Adjustment of share of Ga replaced by Al to meet a bulk modulus specification for Ga5Sb2As3 (R3m)

Target: a bulk modulus of 59.48 GPa for Ga5Sb2As3 (R3m), within 0.40 GPa. The setting varied is share of Ga replaced by Al, and the bulk modulus is calculated with MACE-MPA-0 using MACE. Only the following settings can be checked: 40, 60, 80 and 100 %.

A first calculation at 40 % returns 56.10 GPa. Too low at the extreme setting means every candidate left lies on one side of it. The next run uses 80 % and returns 60.59 GPa. Next, 60 %, between 40 % and 80 %, where the target must lie. It returns 58.69 GPa. Since the results for 60 % and 80 % enclose the target of 59.48 GPa and both lie outside the tolerance, no available setting works. Of the two, 60 % is closer, giving 58.69 GPa. A straight line between them meets the target near 68 %.